Among 13 crystals that contain aluminium, a crystal with a Debye temperature of 304.81 K within 20.00 K is sought. The candidates are calculated one after another with PBE in CP2K 2026.2.

The mean atomic mass is already known for each candidate and is listed in the following table.

\begin{tabular}{lr}
\hline
candidate & mean atomic mass (u) \\
\hline
Al4Sb3As (R3m) & 68.52 \\
GaAlAs2 (P3m1) & 61.64 \\
Al2CuIr (P4/mmm) & 77.43 \\
SrLi3AlTe4 (P-43m) & 71.76 \\
Al2Au (antifluorite) & 83.64 \\
ScAlO3 (R32) & 23.99 \\
TiAl3 (I4/mmm) & 32.20 \\
K2LaAlTe4 (C2/m) & 94.31 \\
AlGa2Sb3 (P3m1) & 88.62 \\
Al2PN (R-3m) & 24.74 \\
AlGaIn2O6 (R3) & 42.23 \\
Al6SbAs3P2 (P31m) & 47.53 \\
Al4AsP3 (Amm2) & 34.47 \\
\hline
\end{tabular}

In earlier results for crystals that contain aluminium, crystals with a higher mean atomic mass were mostly found to have a lower Debye temperature, and this was taken into account in choosing the next candidate. The search is begun with AlGa2Sb3, giving 257.59 K. The result lies below the target. Accordingly, Al2Au, whose mean atomic mass of 83.64 u is lower, is calculated next and gives 292.33 K. This crystal is therefore the one that was sought, and the search was concluded after two runs.